### Screening of crystals of space group Cm for a target minimum direct gap

Among 10 crystals of space group Cm, one with a minimum direct gap of 1.2 eV, within 0.1 eV, is to be found. Candidates are calculated one at a time with rev-vdW-DF2 in VASP 6.6.1. Values of mean nearest-neighbour distance from earlier calculations are given for each candidate in the table below.

| candidate | mean nearest-neighbour distance (Å) |
|---|---|
| SnPbO2 | 2.20 |
| Al3PSeS2 | 2.32 |
| ZnPbSe2 | 2.54 |
| In6Se5S | 2.64 |
| Ga6Se5S | 2.44 |
| Al6Se5S | 2.43 |
| W4TeSe6S | 2.53 |
| GePb7O8 | 2.19 |
| In6TeSe2S3 | 2.61 |
| Sc3AlB2N6 | 1.71 |

Previous results for crystals of space group Cm indicate that a larger mean nearest-neighbour distance mostly comes with a smaller minimum direct gap. Candidates were chosen with this in mind. For Al6Se5S, taken first, the minimum direct gap is 1.4 eV. To bring the result down, ZnPbSe2 is calculated next, with a larger mean nearest-neighbour distance of 2.54 Å. It gives 1.0 eV. Linear estimate: a mean nearest-neighbour distance of about 2.49 Å. Nearest remaining candidate: W4TeSe6S, at 2.53 Å. Result: 1.2 eV. With this, a crystal matching the target of 1.2 eV is identified. The search ends here.